We have 12 crystals of space group P3m1, and we want the one whose band gap comes to 0.42 eV, give or take 0.06 eV. Each candidate gets its own revPBE calculation in Quantum ESPRESSO. Before any of this, the structures had already been relaxed with PBE.

For every candidate we already know the mean atomic mass, listed below.

```
candidate   mean atomic mass (u)
Mg2Pb4SeS5                 93.06
Mg2Hg4SeS5                 90.85
Cd4TeSe3                  101.77
Al3GaIn2N6                 38.70
Na3Li3Sb2                  41.66
Mg2Mn4SeS5                 42.30
Cd3HgSeS3                  89.12
HfTi2CN2                   52.37
MgZn2S3                    41.87
LuY2Ni3Sb3                 99.35
In6Sb2As3P                 99.02
Ga3As2P                    65.00
```

We can use a trend from earlier results: among crystals of space group P3m1, when the mean atomic mass goes up, the band gap mostly goes down. So when the band gap should be smaller, we pick a candidate whose mean atomic mass is higher. We start with HfTi2CN2, and its band gap comes out as 0.00 eV. As the result falls short of the target, Al3GaIn2N6, with a lower mean atomic mass of 38.70 u, is calculated next and gives 0.91 eV. From the last two results, a straight line says we need a mean atomic mass of roughly 46.06 u. Among the remaining crystals, Mg2Mn4SeS5 is nearest with 42.30 u. Its result is 0.46 eV. That settles it: this is the crystal we were looking for, found after three runs.